## Biaxial strain in the (001) plane required for a chosen minimum direct gap in GeC3O8 (C2)

At what biaxial strain in the (001) plane does the minimum direct gap of GeC3O8 (C2) reach 4.243 eV, within 0.004 eV? We answer this with LDA calculations in VASP. The geometries used here come from an earlier relaxation with r2SCAN. We can carry out calculations at 0, +1.5, +3 and +4.5 %, and at no other settings.

We started at +3 %, which gives 4.225 eV. This falls short of the target. To find the direction, a second run at 0 % was needed, and it gives 4.259 eV. The last two points, joined by a straight line, meet the target at about +1.4 %. We used +1.5 %, the nearest setting, which gives 4.244 eV. That meets the tolerance, and the search finishes after three runs.